Goal: the strain along [0001] under uniaxial stress at which the volume per atom of CrBiO3 (R32) reaches 12.60 Å³, within 0.01 Å³. Calculations use PBEsol in the unnamed code. Calculations can be done for -3, -2, -1 and 0 % and for no other settings.

Run 1, at -3 %: 12.50 Å³. The result is too low. From physics, stretching a crystal usually gives it more volume. That points to -2 % as the next setting. -2 % gives 12.55 Å³. Drawing a straight line through the two latest runs points to about -1.0 %. So the next run is at -1 %, which gives 12.60 Å³. This lies within the tolerance. The search ends.